**A search over biaxial strain in the (001) plane for a chosen strain normal to the plane of AlInCu2S4 (I-4)**

To find the biaxial strain in the (001) plane at which AlInCu2S4 (I-4) had a strain normal to the plane of 1.49 %, within 0.30 %, a series of PBE+D3(BJ) calculations was run in SIESTA 5.4.2. Only the settings -2, -1, +1 and +2 % were available for the runs.

A first run was made at +2 % and gave -2.74 %. Because a crystal that is stretched in a plane usually gets thinner across it, and the value obtained so far was too low, the appropriate next setting was +1 %. It gave -1.35 %.

A linear estimate from the last two runs put the target at about -1.0 %, so the next run was made at the nearest available setting, -1 %. It gave 1.36 %. This met the target within the tolerance, which concluded the search.